### Selecting from crystals that contain copper by density of states at the Fermi level

Which of 8 crystals that contain copper has a density of states at the Fermi level of 0.357 states/eV per atom within 0.010 states/eV per atom? The density of states at the Fermi level is calculated with PBE in FLEUR, one candidate at a time. Known values of mean atomic mass for the candidates are given below.

```
candidate,structure,mean atomic mass (u)
Ti2CuAg,P4mm,66.8
GaCu2Ag3Pd2,Pmmm,91.7
Cu5AgSn2,Pmm2,82.9
Ni2CuSn,Heusler,74.9
Cu5Pt,C2/m,85.5
ZnAlCuP2,Pmmm,43.6
GaFe2Cu2Ag3,Pmmm,79.0
Cu2Ru,antifluorite,76.1
```

Earlier results for crystals that contain copper show that those with a higher mean atomic mass mostly have a lower density of states at the Fermi level, which guides the choice.

The first candidate, GaFe2Cu2Ag3, gives 1.112 states/eV per atom. Since the result is too high, we turn to a higher mean atomic mass and take GaCu2Ag3Pd2 (91.7 u). It gives 0.226 states/eV per atom. A straight line through the last two points gives a mean atomic mass of about 89.8 u. We take Cu5Pt, whose mean atomic mass of 85.5 u is nearest among those left, and obtain 0.359 states/eV per atom. This result is within tolerance of the target, so this is the crystal sought.